For MoTe2 (P6_3/mmc), the band gap depends on the number of layers. Runs with HSE06@PBE in GPAW are used to find where it equals 1.410 eV, within 0.020 eV. The crystal structures had been relaxed beforehand with a different method, rev-vdW-DF2. Runs are possible at 1, 2, 3 and 4 layers and at no other setting.

The first run, at 1 layer, gives 1.634 eV.

The opening run sat at one end of the range of settings. Its value is too high. This leaves only the settings on one side. The search continues with 2 layers, which yields 1.416 eV.

This meets the target of 1.410 eV within the tolerance. The search stops after two runs.